Target uniaxial stress for Ni2CuSn (Heusler): search over the strain along [111] under uniaxial stress

At which strain along [111] under uniaxial stress does the uniaxial stress of Ni2CuSn (Heusler) reach 2.642 GPa, within 0.500 GPa? We answer this with PBE calculations in VASP. Only the settings -2.4, -1.2, +1.2 and +2.4 % can be used.

At −2.4 %, the first run gives −6.114 GPa. The last result is too low, and more stretching needs more tensile stress. The next setting is −1.2 %. It yields −2.823 GPa. From a straight line through the last two points, the target lies at about +0.8 %. The run at +1.2 % gives 2.379 GPa. This is within the tolerance, so the search ends.

The table below lists all runs in the order they were made.

| strain (%) | uniaxial stress (GPa) |
|---|---|
| −2.4 | −6.114 |
| −1.2 | −2.823 |
| 1.2 | 2.379 |